The goal here is to find, among 9 crystals with the rock-salt structure, a crystal with a band gap of 1.7 eV, within 0.2 eV. Each candidate is calculated separately with G0W0@r2SCAN in VASP. The crystal structures were relaxed beforehand with r2SCAN, a different method from the one used for these calculations. For every candidate, the mean atomic mass is already known. It is given in the following table.

```
candidate  mean atomic mass (u)
AlN                          20
YN                           51
MgTe                         76
MgSe                         52
LaN                          76
SrO                          52
GaN                          42
CaO                          28
MgO                          20
```

The choice of candidate is guided by earlier results for crystals with the rock-salt structure, in which a higher mean atomic mass mostly came with a smaller band gap.

For MgSe, the first candidate, the calculated band gap is 3.3 eV.

That is too high. Moving to a higher mean atomic mass, we take MgTe, whose mean atomic mass is 76 u. Its result is 1.5 eV.

With a result this close to 1.7 eV, this crystal is the answer, found after two runs.